## Finding the strain along [1-100] under uniaxial stress that gives TiAlO3 (R3c) a target volume per atom

At which strain along [1-100] under uniaxial stress does the volume per atom of TiAlO3 (R3c) reach 9.79 Å³, within 0.01 Å³? Calculations with SevenNet-l3i5 in SevenNet answer this. Calculations are available only at the following settings: 0, +1, +2 and +3 %.

The first run, at 0 %, gives 9.73 Å³. So far the result is too low. It is known that stretching a crystal usually gives it more volume. The search therefore continues with +2 % and obtains 9.79 Å³. Here the result meets the tolerance, and the search ends.